Search over strain along [100] under uniaxial stress for a chosen minimum direct gap in BaPbO2 (Pma2)

Question: at which strain along [100] under uniaxial stress does the minimum direct gap of BaPbO2 (Pma2) reach 1.639 eV, within 0.008 eV? Answered by calculations with rev-vdW-DF2 in VASP 6.6.1. Runs can be set up at 0, +1, +2 and +3 %. Intermediate settings are not possible.

Initial setting 0 %. Result: 1.745 eV. The starting setting was the end of the available range, and its value was too high. The search can move in one direction only. Next: +1 %, giving 1.692 eV. Straight-line estimate: +2.0 %. Next run at the nearest available setting, +2 %. Result 1.642 eV. That meets the target 1.639 eV within tolerance. Search stopped after three runs.